PBEsol calculations in FLEUR, one candidate at a time, are used to find which of 14 crystals of two elements has an effective hole mass of 1.0 mₑ to within 0.1 mₑ. Known band gaps of the candidates, from earlier calculations:

| candidate | band gap (eV) |
|---|---|
| CdF2 (fluorite) | 2.9 |
| SrH2 (Pnma) | 2.9 |
| SrSe (rock salt) | 2.0 |
| CdS (zinc blende) | 1.0 |
| Li2Se (antifluorite) | 2.8 |
| InBr (Cmcm) | 0.6 |
| Si2Ge (P-3m1) | 0.5 |
| B6P (R-3m) | 2.4 |
| BaH2 (Pnma) | 2.5 |
| InP (zinc blende) | 0.6 |
| GaP (zinc blende) | 1.5 |
| CeO2 (fluorite) | 2.0 |
| BN (wurtzite) | 5.0 |
| AlP (wurtzite) | 1.8 |

Earlier results for crystals of two elements show that those with a larger band gap mostly have a larger effective hole mass. This guides the choice of the next candidate.

Run 1, CdS: 0.3 mₑ.

Too low. SrSe, whose band gap is 2.0 eV, is larger in band gap and gives 0.4 mₑ.

The result is too low. Moving to a larger band gap, CdF2 at 2.9 eV gives 2.7 mₑ.

From the last two results on a straight line, the target lies at about 2.2 eV in band gap. The run on B6P (2.4 eV) gives 0.7 mₑ.

Drawing a straight line through the last two results gives about 2.5 eV for the band gap. Of those left, BaH2 (2.5 eV) is nearest: 1.0 mₑ.

That is within the tolerance around the target of 1.0 mₑ, so this crystal is the answer. The search took five runs.